At which biaxial strain in the (001) plane does the mean nearest-neighbour distance of CaCl2 (fluorite) come to 2.9090 Å, within 0.0030 Å? This is determined by calculations with PBE+D4 in CP2K 2026.2. The search is confined to 0, +1, +2 and +3 %, since runs are possible at these settings only.

Starting at 0 %, the result is 2.9003 Å.
Status: the value is too low. It is known that stretching a crystal usually moves its atoms apart. Setting +1 % lies on the side this indicates, and its result is 2.9163 Å.
Neither 0 % nor +1 % gives a result within tolerance, although the target of 2.9090 Å lies between them and no setting exists in between. The better of the two is +1 %, at 2.9163 Å. A linear estimate places the target at approximately +0.5 %.